Among 12 films that contain tin, a surface energy of 0.38 J/m² (tolerance 0.03 J/m²) is sought. Each candidate is calculated in turn with PBE using Quantum ESPRESSO 7.5.

Previously calculated mean nearest-neighbour distance for each candidate:

| candidate | crystal structure | film | mean nearest-neighbour distance (Å) |
|---|---|---|---|
| K2SnTe3(001) | Cmce | 13.3 Å | 3.04 |
| In4Sn(010) | C2/m | 3.6 Å | 3.12 |
| InSn(110) | P4/mmm | 11.7 Å | 3.17 |
| SrSnN2(100) | P4/nmm | 4.0 Å | 2.15 |
| BaSn2PbO6(100) | I-42m | 11.7 Å | 2.17 |
| CuAgAu2Sn2(100) | Immm | 4.0 Å | 2.72 |
| ZnSn2O5(001) | Cmcm | 10.4 Å | 2.01 |
| HfSnO4(100) | P-42_1m | 7.3 Å | 2.02 |
| SnSiO4(100) | I-4 | 8.0 Å | 1.69 |
| SnS2(110) | I-42d | 10.8 Å | 2.38 |
| Y2AlGe2Sn(100) | C2/m | 15.6 Å | 2.86 |
| InAgSn(010) | Cm | 10.6 Å | 3.00 |

The choice follows a trend seen in earlier results for films that contain tin: where the mean nearest-neighbour distance is larger, the surface energy is mostly lower. Run 1 is BaSn2PbO6(100). Its surface energy is 0.94 J/m². To bring the value down, Y2AlGe2Sn(100) is taken next, with a larger mean nearest-neighbour distance of 2.86 Å. It gives 1.05 J/m². Y2AlGe2Sn(100) does not follow the rule of thumb: its result moved away from the target. Other factors besides mean nearest-neighbour distance play a part. Since the value is above the target, a candidate with a larger mean nearest-neighbour distance follows: InSn(110), at 3.17 Å. Result: 0.41 J/m². This is the crystal sought, and the search ends.